At which strain along [010] under uniaxial stress does the volume per atom of Si2GeSn (Fmm2) come to 25.05 Å³? We accept results within 0.01 Å³. The calculations use PBEsol in Quantum ESPRESSO. Only the following settings are possible for the runs: -1.5, -1, -0.5 and 0 %.

We begin with a run at 0 %. It gives 25.23 Å³. It is known that stretching a crystal usually gives it more volume. The current value is too high, so the next setting was -1 %. This run gave 25.11 Å³. We draw a straight line through the last two results. It meets the target at about -1.50 %. So we run at -1.5 %, the closest available setting, and get 25.05 Å³. That is close enough to the target of 25.05 Å³. The search stops here.

Here are all the runs, from first to last.

```
strain (%)  volume per atom (Å³)
0                          25.23
-1                         25.11
-1.5                       25.05
```